Target for this search: a work function of 2.72 eV, within 0.06 eV, among 11 films that contain carbon. The candidates are calculated one by one with PBEsol in GPAW 26.7.0.

The candidates and their mean nearest-neighbour distance, as obtained in earlier calculations, are as follows.

| candidate | crystal structure | film | mean nearest-neighbour distance (Å) |
|---|---|---|---|
| Nb2C(100) | Pnma | 21.7 Å | 2.148 |
| Ge3C(100) | P-4m2 | 16.3 Å | 2.148 |
| Ga2InTl3C3(10-10) | P-62m | 16.0 Å | 2.346 |
| Zr2Hf3C5(010) | Immm | 9.3 Å | 2.267 |
| Y2C(10-11) | R-3m | 15.2 Å | 2.391 |
| SiC2(11-20) | P-3m1 | 5.8 Å | 1.573 |
| TaVC2(110) | P4/mmm | 8.6 Å | 2.064 |
| ZrNbC2(10-10) | R-3m | 4.6 Å | 2.083 |
| WSiC2(11-20) | P6_3mc | 7.7 Å | 1.895 |
| TaNbC2(11-20) | P-6m2 | 4.5 Å | 2.095 |
| Nb6C5(110) | C2/m | 13.5 Å | 2.095 |

Earlier results for films that contain carbon show that those with a larger mean nearest-neighbour distance mostly have a smaller work function. This trend guides the choice of candidates here.

1. The first calculation, for ZrNbC2(10-10), yielded 4.08 eV.
2. Too high. Following the rule of thumb, Y2C(10-11) was chosen next for its larger mean nearest-neighbour distance of 2.391 Å, and it gave 2.74 eV.

The result matches the target of 2.72 eV, so this is the crystal that was looked for. The search took two runs.